What we set out to find was the biaxial strain in the (0001) plane that brought the static permittivity of Al2O3 (R-3c) to 11.0 within 0.1, using PBEsol calculations in Quantum ESPRESSO. Only the settings 0, +0.75, +1.5 and +2.25 % are admissible for the calculations.

At +0.75 %, the starting point, the calculation gave 10.7.

That was too low, and from one run we could not tell which way to move, so we ran a second one at +1.5 %. It gave 11.1. This result was close enough to the target of 11.0, and the search ended after two runs.